In this section, 11 crystals that contain tellurium were searched for one with a longitudinal speed of sound of 2.915 km/s to within 0.040 km/s. The runs were made one after another with PET-OMat-S in UPET. The table below lists the mean atomic mass of the candidates, which was known before the search began.

```
candidate	mean atomic mass (u)
Hg2TeSe (R3m)	151.94
Zn7HgTe7Se (Pm)	101.90
CsFeTe2 (C2/c)	110.99
CdSn3Te4 (Pm-3m)	122.37
MgZnTe2O8 (P2)	39.41
Hg3SnTe2S2 (P4/mmm)	129.97
Na2BiSbTe4 (C2/m)	110.89
Ge5SnTe4Se2 (Cm)	95.85
MgTe (wurtzite)	75.95
MgCd5Te3Se3 (P3m1)	100.51
Hg4TeSeS2 (P3m1)	134.13
```

In choosing among the candidates, use was made of earlier results for crystals that contain tellurium: those with a higher mean atomic mass had mostly shown a lower longitudinal speed of sound.

1. A first calculation, for Hg2TeSe, gave a longitudinal speed of sound of 2.722 km/s.
2. The result fell short of the target, and a candidate with a lower mean atomic mass was chosen, Hg4TeSeS2 at 134.13 u. This gave 2.849 km/s.
3. A straight line through the two most recent results met the target at a mean atomic mass of about 124.87 u. Since CdSn3Te4 came nearest with 122.37 u, it was taken next and gave 3.255 km/s.
4. By a linear estimate through the last two results, the target lay at a mean atomic mass of about 132.22 u. Of those not yet calculated, Hg3SnTe2S2, at 129.97 u, came closest. It gave 2.901 km/s.

The crystal examined last was accordingly the one being looked for.